For 12 films that contain oxygen, the ionisation energy is calculated with revPBE+D3(BJ) in CP2K 2026.2, candidate by candidate, until one reaches 6.788 eV within 0.200 eV. These calculations start from structures relaxed with another method, PBEsol. The following table lists the band gap for each candidate, taken from earlier calculations.

<table>
<tr><th>candidate</th><th>crystal structure</th><th>film</th><th>band gap (eV)</th></tr>
<tr><td>InGaZnO4(11-20)</td><td>R3m</td><td>6.6 Å</td><td>1.73</td></tr>
<tr><td>MgZnO2(010)</td><td>Pmc2_1</td><td>11.2 Å</td><td>1.81</td></tr>
<tr><td>K2HgO2(100)</td><td>I4/mmm</td><td>3.9 Å</td><td>1.75</td></tr>
<tr><td>MgSnO3(0001)</td><td>R-3</td><td>18.8 Å</td><td>2.94</td></tr>
<tr><td>GeTe2O6(010)</td><td>P2_1/c</td><td>13.8 Å</td><td>2.53</td></tr>
<tr><td>Ga2O3(100)</td><td>C2/m</td><td>11.9 Å</td><td>2.33</td></tr>
<tr><td>In2O3(0001)</td><td>R-3c</td><td>12.1 Å</td><td>1.37</td></tr>
<tr><td>Al2O3(100)</td><td>C2/m</td><td>22.9 Å</td><td>4.45</td></tr>
<tr><td>LaLuCO(11-20)</td><td>R3m</td><td>5.3 Å</td><td>0.23</td></tr>
<tr><td>La2AlGaO6(100)</td><td>I4/m</td><td>10.8 Å</td><td>3.41</td></tr>
<tr><td>AlIn2Cu3O6(100)</td><td>C2/m</td><td>14.1 Å</td><td>0.20</td></tr>
<tr><td>MgSiO3(100)</td><td>C2/m</td><td>20.7 Å</td><td>3.24</td></tr>
</table>

Earlier results for films that contain oxygen show that those with a larger band gap mostly have a higher ionisation energy. The search uses this to choose the next candidate.

1. For MgSiO3(100), the first candidate, the result is 6.419 eV.
2. The result is too low, so the next candidate has a larger band gap: La2AlGaO6(100), with 3.41 eV. It gives 6.060 eV.
3. The rule of thumb fails for La2AlGaO6(100), whose result is further from the target. Other factors besides band gap play a part, and the search continues. To raise the result, the search moves to a larger band gap, choosing Al2O3(100) (4.45 eV). Its result is 6.809 eV.

This crystal meets the target of 6.788 eV, found after three runs.